Screening crystals that contain selenium for a target band gap

Among 12 crystals that contain selenium, one with a band gap of 1.432 eV (tolerance 0.100 eV) is sought. Candidates are calculated one after the other with mBJ in VASP 6.6.1. Before these calculations, all structures were relaxed with PBEsol.

Each candidate's mean atomic mass, which is known beforehand, is given below.

```
candidate     structure  mean atomic mass (u)
Sn4TeSe2S          C2/m                    99
Mg6ZnSe7           R-3m                    55
Hg4SeS3           P-43m                   122
Na8SeS3           Pm-3m                    30
MgZnSe2           P-4m2                    62
HgSnPb2Te3Se         Pm                   149
Si3GeAs4SeO          P1                    55
In4Te2SeS          Fmm2                   103
GaAgSe2           I-42d                    84
Sc2Sn2Te4Se          Cm                   102
MgCdSe2            P3m1                    74
ZnBeTeSe            R3m                    70
```

Earlier results for crystals that contain selenium show that those with a higher mean atomic mass mostly have a smaller band gap. This guides the choice of the next candidate.

Starting with MgCdSe2, we obtain a band gap of 2.651 eV.

Since the value is too high, the next candidate is Sc2Sn2Te4Se, with a higher mean atomic mass of 102 u. Its result is 0.590 eV.

Following a straight line through the last two results, the target should lie near a mean atomic mass of 91 u. The closest remaining candidate, GaAgSe2 at 84 u, gives 1.384 eV.

This crystal is the one sought, and the search ends with three runs in total.